## Finding the thickness of a film with (11-20) faces at which MgZnHgTe3 (P3m1) reaches a chosen minimum direct gap

Using Quantum ESPRESSO with PBEsol, several runs were made to find the thickness of a film with (11-20) faces at which MgZnHgTe3 (P3m1) has a minimum direct gap of 1.236 eV, allowing a difference of 0.040 eV. It should be kept in mind that runs are possible only at 4.5, 6.7, 9 and 11.2 Å.

At 6.7 Å, the first calculation gives 1.506 eV.

The value is above the target. Since a single run does not show the direction, a second run at 11.2 Å is needed, and it gives 1.237 eV. The target of 1.236 eV is reached at 11.2 Å, where the value is 1.237 eV. This needed two runs.